## Crystals that contain osmium: search by formation energy

We search 15 crystals that contain osmium for one with a formation energy of -0.56 eV/atom, within 0.09 eV/atom, and calculate each candidate in turn with r2SCAN in VASP.

We start from the mean nearest-neighbour distance of each candidate, which earlier calculations provide. These values appear in the table below.

```json
[
  {"candidate": "Ca2GaOsO6 (Fm-3m)", "mean nearest-neighbour distance (Å)": 2.09},
  {"candidate": "NbOsO4 (Cmmm)", "mean nearest-neighbour distance (Å)": 2.01},
  {"candidate": "Ba2AlOsSe6 (Fm-3m)", "mean nearest-neighbour distance (Å)": 2.71},
  {"candidate": "Ba2TaOsO6 (P4/mmm)", "mean nearest-neighbour distance (Å)": 2.16},
  {"candidate": "ThOs2Ge2 (I4/mmm)", "mean nearest-neighbour distance (Å)": 2.63},
  {"candidate": "In6FeOs (Pmn2_1)", "mean nearest-neighbour distance (Å)": 2.63},
  {"candidate": "Ba2AlOsS6 (Fm-3m)", "mean nearest-neighbour distance (Å)": 2.57},
  {"candidate": "Sr2GaOsO6 (Fm-3m)", "mean nearest-neighbour distance (Å)": 2.13},
  {"candidate": "Na4OsSN2 (P4/mmm)", "mean nearest-neighbour distance (Å)": 2.31},
  {"candidate": "LuScOs4 (P6_3mc)", "mean nearest-neighbour distance (Å)": 2.71},
  {"candidate": "In2Os2O7 (Fd-3m)", "mean nearest-neighbour distance (Å)": 2.05},
  {"candidate": "Sr2OsGeO6 (Fm-3m)", "mean nearest-neighbour distance (Å)": 2.07},
  {"candidate": "LaOs2Si2 (I4/mmm)", "mean nearest-neighbour distance (Å)": 2.57},
  {"candidate": "OsSe4 (C2/m)", "mean nearest-neighbour distance (Å)": 2.44},
  {"candidate": "OsRe7 (P-6m2)", "mean nearest-neighbour distance (Å)": 2.73}
]
```

Earlier results for crystals that contain osmium show that those with a larger mean nearest-neighbour distance mostly have a higher formation energy. We use this to guide the choice.

Our first calculation, for Ba2AlOsS6, yields -1.15 eV/atom.

Since the value is too low, we try OsRe7, which has a larger mean nearest-neighbour distance (2.73 Å). It gives -0.03 eV/atom.

This is too high, so we move to a crystal with a smaller mean nearest-neighbour distance: ThOs2Ge2, with 2.63 Å. It gives -0.52 eV/atom.

This is the crystal we look for, and no further candidates are needed.